Worked exercise: using PET-OMat-S in UPET 0.3.1, determine the biaxial strain in the (010) plane for which the volume per atom of NiPtGe (Pm) equals 14.390 Å³ to within 0.010 Å³. We are restricted to the settings -1.6, -0.8, 0, +0.8 and +1.6 %, since runs are possible at these and at no others.

Starting at 0 %, the result is 14.372 Å³.
It is known that stretching a crystal usually gives it more volume. With the present result too low, that points us towards +1.6 %, and the calculation there gives 14.454 Å³.
With the target bracketed by 0 % and +1.6 %, the next trial is at +0.8 %, which returns 14.423 Å³.
No available setting meets the tolerance. The target, 14.390 Å³, falls between the results at the neighbouring settings 0 % and +0.8 %, and the nearer of them is 0 %, giving 14.372 Å³. Interpolating linearly between the two, we would reach the target at roughly +0.28 %.

For reference, the following table gathers every run made in this exercise, in the order performed.

```
strain (%)  volume per atom (Å³)
0                         14.372
1.6                       14.454
0.8                       14.423
```